## Picking one of the crystals of space group C2/m by its formation energy

In this exercise we look among 12 crystals of space group C2/m for one with a formation energy of -3.00 eV/atom, within 0.10 eV/atom. The formation energy is calculated for one candidate at a time with PBE in VASP.

To guide the choice, the table below lists the mean atomic mass of each candidate, which is already known.

| candidate | mean atomic mass (u) |
|---|---|
| ZrTi2MoC4 | 41.4 |
| Hf2TiWC4 | 79.6 |
| MgTiO3 | 24.0 |
| ZrZnTl2S4 | 86.7 |
| BaHfAu8Sb4 | 169.9 |
| Ti6CoAs4 | 58.7 |
| GdAlO3 | 46.4 |
| SnPbTeS | 121.4 |
| In3Sn2 | 116.4 |
| Sc4Al3N7 | 25.6 |
| Sr2ZrPbO6 | 57.0 |
| ZnCd5Te6 | 116.1 |

For crystals of space group C2/m, earlier results suggest that a higher mean atomic mass mostly goes with a higher formation energy. This trend helps us decide which candidate to try next.

The calculation for ZrZnTl2S4, our first candidate, yields -0.85 eV/atom.

Since we are above the target, the next candidate should have a lower mean atomic mass. We choose Sc4Al3N7, whose mean atomic mass is 25.6 u, and get -1.52 eV/atom.

Too high. A crystal with a lower mean atomic mass should bring us closer, so we try MgTiO3 with 24.0 u, which gives -2.91 eV/atom.

This is the crystal we wanted, found after three runs.